For ZrHfGe2O8 (I-4), we look for the biaxial strain in the (001) plane that brings the volume per atom to 10.281 Å³, within 0.020 Å³. Each setting is calculated with MACE-MPA-0+D3(BJ), using MACE. The available settings are -3, -2, -1 and 0 %. Runs at other values are not possible.

Run 1 is at -3 %. It gives 10.214 Å³.

Current value: too low. Because stretching a crystal usually gives it more volume, the search moves toward -2 %. Result: 10.320 Å³.

No available setting meets the tolerance. The target 10.281 Å³ falls between the results of the neighbouring settings -3 % and -2 %. Of these, -2 % comes closest, at 10.320 Å³. Drawing a straight line between the two results, the target would be reached at about -2.4 %.